For AlSb (zinc blende), the aim is to find the strain along [110] under uniaxial stress at which the volume per atom becomes 29.333 Å³, within 0.040 Å³. This was done with PBEsol, using GPAW 26.7.0. Keep in mind that we can run it at -3, -1.5, 0, +1.5 and +3 %, and at no other setting.

The first run was at 0 %, with a result of 29.108 Å³. The value so far is too low. Since stretching a crystal usually gives it more volume, the next setting belongs on the side that corrects this, so I tried +1.5 %, which gives 29.310 Å³. That meets the target within the tolerance, so there was no need to go further. In all, the search used two runs.